### Effective hole mass screening across crystals that contain indium

Question: which of 9 crystals that contain indium has an effective hole mass of 0.595 mₑ, within 0.060 mₑ? The effective hole mass is calculated with r2SCAN in VASP 6.6.1, one candidate at a time. The band gap of each candidate, known from earlier calculations, is listed below.

| candidate | structure | band gap (eV) |
|---|---|---|
| In3SbP2 | Imm2 | 0.3 |
| Sc2AlIn3N6 | Amm2 | 1.7 |
| AlIn5SbAs3P2 | P1 | 0.5 |
| Y2GaInS6 | P-6m2 | 0.7 |
| LiInSe2 | I4/mcm | 1.8 |
| YScIn2N4 | R-3m | 2.4 |
| K3InF6 | Fm-3m | 6.1 |
| Al3In2Sb5 | Imm2 | 1.0 |
| Ga2In4AsP5 | Cm | 1.1 |

Trend for crystals that contain indium from earlier results: larger band gap, mostly larger effective hole mass. The search follows this trend.

The search begins with K3InF6, for which the calculated effective hole mass is 2.104 mₑ.

The value is above the target. The next candidate, YScIn2N4, has a smaller band gap (2.4 eV) and gives 0.625 mₑ.

With a deviation from 0.595 mₑ inside the tolerance, this crystal is the one sought.